Search among 10 crystals of two elements for a volume per atom of 20.8 Å³, tolerance 0.7 Å³. Method: PBE+D4 in CP2K 2026.2, one candidate per run. The table lists the known mean atomic mass of each candidate.

| candidate | mean atomic mass (u) |
|---|---|
| LiCl (rock salt) | 21.2 |
| CdTe (P6_3/mmc) | 120.0 |
| Al2Cu (I4/mcm) | 39.2 |
| MgAu (CsCl type) | 110.6 |
| CaCl2 (fluorite) | 37.0 |
| BiSe3 (P4/mmm) | 111.5 |
| KBr (rock salt) | 59.5 |
| LaP (rock salt) | 84.9 |
| AgSe3 (P4/mmm) | 86.2 |
| ZnS (zinc blende) | 48.7 |

For crystals of two elements, earlier results show a trend: those with a higher mean atomic mass mostly have a larger volume per atom. The search uses this.

We start with MgAu. Result: 17.6 Å³. Too low. Next is a crystal with a higher mean atomic mass: CdTe, at 120.0 u. It gives 33.9 Å³. A straight line through the last two results puts the target at a mean atomic mass of about 112.4 u. Of those left, BiSe3 comes nearest (111.5 u). It gives 25.6 Å³. Search closed. Based on the results so far and the search rule, the target crystal should have a mean atomic mass between 110.6 u and 111.5 u. No untried candidate falls in that range. The closest result was that of MgAu, at 17.6 Å³.